## Locating the share of Mn replaced by Hf at which Mn3As2 (C2/m) attains a given volume per atom

The aim was to find the share of Mn replaced by Hf for which Mn3As2 (C2/m) has a volume per atom of 18.471 Å³, to a tolerance of 0.300 Å³. Calculations were carried out with SevenNet-l3i5 in SevenNet 0.13.0. Runs are available at 0, 66.7, 83.3 and 100 % and at no other settings.

An initial calculation at 66.7 % returned 17.588 Å³. With the value too low and only one run available, the direction was uncertain, so a second calculation was carried out at 0 %. It gave 14.148 Å³. From a linear estimate through the last two runs, the target should be reached at roughly 84 %. At 83.3 %, the closest accessible setting, the value was 18.344 Å³. With this value inside the tolerance, the search was concluded.